We look for the share of Te replaced by Se that gives SrTe (rock salt) a lattice parameter a of 6.33 Å, within 0.02 Å. Each run is a PBEsol calculation in VASP. Runs were possible at a fixed set of settings only. These were 0, 25, 50, 75 and 100 %.

At 50 %, the calculation gives 6.43 Å. That is too high. One run does not show which way to go, so we try 0 %. It gives 6.61 Å. Fitting a straight line to the last two runs gives about 78 %. So the next run is at 75 %. It gives 6.32 Å. The value is within the tolerance. No further runs are needed.